## Strain along [1-100] under uniaxial stress and the transverse strain of TiS2 (CdI2 type)

At which strain along [1-100] under uniaxial stress does the transverse strain of TiS2 (CdI2 type) reach 0.47 %, within 0.04 %? Calculations with LDA in CP2K answer this. We can compute results at -2.4, -1.2, +1.2 and +2.4 %, and at no other setting.

First, a run at -1.2 %. It gives 0.23 %. The value so far is too low. It is known that a crystal that is stretched in one direction usually shrinks across it. The next run therefore used -2.4 % and gave 0.45 %. This is close enough to the target of 0.47 %. The search stops here.